Using CP2K at the rev-vdW-DF2 level, we search for the pressure that brings the lattice parameter c of HfSeS (P-3m1) to 11.6305 Å within 0.0400 Å. The accessible settings are limited to 0, 2, 4 and 8 GPa.

We start at 0 GPa and obtain 12.0356 Å.

The value so far is too high. Since pressure usually shortens the lattice parameters, the next run uses 2 GPa and gives 11.6563 Å. Agreement with the target of 11.6305 Å is within the tolerance, which concludes the search after two runs.